Here the question is which of 11 crystals that contain tin gives a minimum direct gap of 3.620 eV. A deviation of 0.100 eV is allowed. The minimum direct gap is calculated candidate by candidate, using HSE06 in VASP.

We start from known values. Earlier calculations give the mean nearest-neighbour distance of all candidates, listed here.

| candidate | structure | mean nearest-neighbour distance (Å) |
|---|---|---|
| ZnSnN2 | R-3m | 2.216 |
| BaSnO3 | cubic perovskite | 2.233 |
| Ba2TiSnO6 | P4mm | 2.130 |
| SnS2 | I-42d | 2.401 |
| SnS | Cmcm | 2.560 |
| Li2CdSnS4 | I-42m | 2.427 |
| Li8SnPbO8 | Amm2 | 1.950 |
| CdCu2SnS4 | I-42m | 2.379 |
| SrSnO3 | Imma | 2.144 |
| Sn3PbTe4 | Pm-3m | 3.198 |
| SnPb5Se6 | C2/m | 3.050 |

Earlier results for crystals that contain tin show a trend. Those with a larger mean nearest-neighbour distance mostly have a smaller minimum direct gap. This guides the choice.

First comes SnPb5Se6. Its result is 0.562 eV. The value falls short. So the search moves to a smaller mean nearest-neighbour distance. Next is BaSnO3, with 2.233 Å. It yields 3.027 eV. A linear estimate from the last two results gives a mean nearest-neighbour distance of about 2.036 Å. Li8SnPbO8 is nearest among those left. Its mean nearest-neighbour distance is 1.950 Å, and it gives 3.579 eV. The search ends here. This crystal is the one sought.